Which pressure gives LaC2 (I4/mmm) a lattice parameter a of 3.7464 Å, within 0.0060 Å? Runs with LDA in Quantum ESPRESSO 7.5 are used to find it. Runs are available only at 0, 2.5, 5, 7.5 and 10 GPa.

Run one is at 5 GPa and gives 3.7958 Å. So far the result is too high. Because pressure usually shortens the lattice parameters, the search moved to 7.5 GPa. That run gave 3.7683 Å. A linear estimate from the last two runs puts the target near 9.5 GPa. The closest setting is 10 GPa, which gives 3.7432 Å. This is within the tolerance of the target, so the search stops.